### Identifying, among crystals of space group I-4m2, a crystal with the required effective hole mass

The question is which of 11 crystals of space group I-4m2 has an effective hole mass of 1.46 mₑ, to within 0.10 mₑ. The effective hole mass is calculated for one candidate at a time with VASP at the PBEsol level.

The table below lists the band gap of each candidate, taken from calculations carried out previously.

```
candidate  band gap (eV)
Al5In2P7            1.31
Sc2AsPO8            4.12
Ga3AsP2             1.28
Al5In2As7           1.05
HfSiO4              4.05
Sc3Ga5N8            2.10
Al5In2Sb7           0.83
Zn2BeSeS2           2.32
ScTaO4              2.68
YScP2O8             4.35
Mg5TeSe4            1.81
```

Which candidate to try is decided with reference to crystals of space group I-4m2, for which earlier work shows that a larger band gap is mostly accompanied by a larger effective hole mass.

First in line is Al5In2P7, with a calculated effective hole mass of 0.31 mₑ. The next candidate, Sc3Ga5N8, has a larger band gap, namely 2.10 eV, since the last result was too low. Its value is 1.51 mₑ. This is the crystal that was looked for, and no further candidates need be examined.